To find the biaxial strain in the (001) plane at which MnIr (C2/m) attains a density of 15.755 g/cm³, within 0.040 g/cm³, we performed a series of PET-OMat-S calculations with UPET. Since runs are possible only at -1.5, -0.75, 0, +0.75 and +1.5 %, the answer is restricted to these values.

An initial calculation at 0 % yields 15.203 g/cm³. It is known that stretching a crystal usually lowers its density. As the current result was too low, this pointed to -0.75 % as the next setting, and the run there gave 15.507 g/cm³.

Drawing a straight line through the last two points suggests that the target is reached at roughly -1.36 %. At the nearest available setting, -1.5 %, the calculation yields 15.745 g/cm³. The result is thus within the tolerance, and the search concluded after three runs in total.